The aim is to find which of 15 sheets that contain platinum has a band gap of 0.90 eV, within 0.06 eV. The band gap is calculated for one candidate at a time, with PBE+D3(BJ) in VASP.

The mean nearest-neighbour distance of each candidate is known from earlier calculations. The following table lists these values.

| candidate | form | mean nearest-neighbour distance (Å) |
|---|---|---|
| PtSe2 | 4 layers | 2.5217 |
| Pt4SnSe10 | 2 layers | 2.5306 |
| PtTeSe | 2 layers | 2.6002 |
| Pt5Se8S2 | 2 layers | 2.4743 |
| Pt4SeS7 | single layer | 2.3980 |
| Zr2PtSnS8 | single layer | 2.4721 |
| PtO2 | 4 layers | 2.0454 |
| HfPtSe2S2 | single layer | 2.4754 |
| PtSnTeSeS2 | 2 layers | 2.5368 |
| HfPtS4 | 2 layers | 2.4259 |
| PtSnSe3S | 4 layers | 2.5065 |
| PtBrCl | parallel, Br over Br | 2.5692 |
| NiPtSe2 | parallel, Se over Ni | 2.3719 |
| Pt3SnS8 | 2 layers | 2.4095 |
| HfPtTeSe3 | single layer | 2.5890 |

Within sheets that contain platinum, earlier results show a trend. Those whose mean nearest-neighbour distance is larger mostly have a band gap that is smaller. This trend guides which candidate is taken next.

The search starts with Pt4SeS7, which gives 1.69 eV.

The result is above the target. The next candidate, HfPtTeSe3, has a larger mean nearest-neighbour distance of 2.5890 Å and gives 0.00 eV.

A straight line through the last two results puts the target at a mean nearest-neighbour distance of about 2.4873 Å. Of the crystals left, HfPtSe2S2 comes nearest (2.4754 Å) and gives 0.55 eV.

Line through the last two results: mean nearest-neighbour distance ≈ 2.4031 Å. Nearest candidate left is Pt3SnS8 at 2.4095 Å. It gives 0.93 eV.

This crystal is therefore the one that was sought.